**Tuning the mean nearest-neighbour distance of HfSnO4 (Cmmm) through the biaxial strain in the (001) plane**

This search looks for the biaxial strain in the (001) plane that gives HfSnO4 (Cmmm) a mean nearest-neighbour distance of 2.086 Å, within 0.002 Å. Each run is a calculation with PET-OMat-S in UPET. The calculations could be run only at -2.25, -1.5, -0.75 and 0 %.

At 0 %, the first calculation yields 2.092 Å. The value stands too high at this point. Because stretching a crystal usually moves its atoms apart, the right move is clear. The search goes to -1.5 %. There it finds 2.072 Å.

The last two runs define a straight line. It hits the target at roughly -0.45 %. At -0.75 %, the nearest setting, the value is 2.086 Å. This meets the target closely enough, and the search ends.